We look for a crystal with a formation energy of −0.717 eV/atom, within 0.100 eV/atom, among 9 crystals that contain hafnium, calculating one candidate after another with r2SCAN in VASP.

Earlier calculations already give the mean nearest-neighbour distance of each candidate, as the table below shows.

```
candidate	structure	mean nearest-neighbour distance (Å)
HfTiMo2N2	Pm	2.11
HfGa2MoO8	Cm	1.87
HfGe3Sn2S9	Cmmm	2.50
YHf2Nb	Pmm2	3.06
HfO2	Fd-3m	1.94
ZrHfNb2O8	Amm2	2.05
HfNb2V2N5	R3m	2.14
Hf2CoNi3Si4	C222	2.36
HfTaSi	Ima2	2.65
```

Previous results for crystals that contain hafnium suggest a useful rule: where the mean nearest-neighbour distance is larger, the formation energy is mostly higher too. The search makes use of this.

1. The search opens with HfGe3Sn2S9, and the result is −0.163 eV/atom.
2. Since the value is above the target, a crystal with a smaller mean nearest-neighbour distance comes next. HfNb2V2N5, whose mean nearest-neighbour distance is 2.14 Å, yields −1.301 eV/atom.
3. A straight line through the last two results puts the target at a mean nearest-neighbour distance of about 2.32 Å. The nearest of the remaining candidates is Hf2CoNi3Si4, at 2.36 Å, and it gives −0.764 eV/atom.

That settles it: this is the crystal that meets the target of −0.717 eV/atom.